### Setting the volume per atom of Y2ScInN4 (I4/mmm) through the biaxial strain in the (110) plane

Target: a volume per atom of 13.212 Å³ for Y2ScInN4 (I4/mmm), within 0.040 Å³. The setting varied is biaxial strain in the (110) plane, and each run is carried out with PBE in the unnamed plane-wave code. Runs are possible at -2, -1, 0, +1 and +2 % and at no other setting.

We start at +2 %, which gives 14.033 Å³. Because stretching a crystal usually gives it more volume and the current value is too high, the workflow selects 0 % as the next setting. It returns 13.624 Å³. A linear estimate from the last two results puts the target at roughly −2.0 %, so the next run is at −2 %. It gives 13.237 Å³. With this value inside the tolerance, the workflow finishes.